### Which biaxial strain in the (010) plane gives Ba2LaNbO6 (C2/m) the wanted volume per atom

Finding the biaxial strain in the (010) plane at which the volume per atom of Ba2LaNbO6 (C2/m) is 16.228 Å³, within 0.020 Å³, took several SevenNet-0 calculations in SevenNet, which I describe below. The settings open to us are -2.4, -1.6, -0.8 and 0 %, and no other values can be run.

The first setting was 0 %, with a result of 16.683 Å³.
Since the value was too high and stretching a crystal usually gives it more volume, the sensible next step was -1.6 %. It gave 16.382 Å³.
On a straight line through the previous two points the target falls at about -2.42 %. Taking the nearest setting, -2.4 %, gave 16.236 Å³.
Since this lies within the tolerance, the search was complete after three runs.